Among 12 crystals that contain cadmium, the one sought has a formation energy of -1.368 eV/atom, allowing 0.070 eV/atom. Its formation energy is obtained candidate by candidate with SevenNet-0 in SevenNet.

The table lists the volume per atom for each candidate, known from earlier calculations.

| candidate | volume per atom (Å³) |
|---|---|
| ZnCdTeSe (R3m) | 29.68 |
| Li2InCd (Heusler) | 18.70 |
| MgCd4O5 (Cm) | 16.00 |
| LiCdF3 (cubic perovskite) | 17.20 |
| CdSnS3 (R32) | 22.89 |
| TiCdSO2 (P4/mmm) | 14.75 |
| Cd3Se2S (I-4m2) | 28.68 |
| SrDyCdSbO6 (F-43m) | 14.57 |
| Cd3Te2Se (Imm2) | 34.16 |
| CdPbS2 (P4/mmm) | 24.12 |
| Mg3ZnCd2Se3S3 (P31m) | 25.37 |
| Cd2Pb3Te2Se3 (C2/m) | 29.64 |

Within crystals that contain cadmium, earlier results link a larger volume per atom to a higher formation energy in most cases, which guides the choice of candidates. Starting with SrDyCdSbO6 gives -2.150 eV/atom. Since the result falls short of the target, CdSnS3 follows, its volume per atom being larger at 22.89 Å³. The result is -0.385 eV/atom. A straight line through the last two results puts the target at a volume per atom of about 18.26 Å³. Of the remaining candidates, Li2InCd comes nearest (18.70 Å³) and gives -0.288 eV/atom. Against expectation, the result for Li2InCd moves away from the target, so volume per atom is not the only influence. With the result too high, TiCdSO2 is chosen for its smaller volume per atom of 14.75 Å³. It returns -1.717 eV/atom. Linear estimate: a volume per atom near 15.71 Å³. The closest remaining candidate is MgCd4O5, at 16.00 Å³, with a result of -1.346 eV/atom. That value meets the target of -1.368 eV/atom, so this crystal is the one looked for.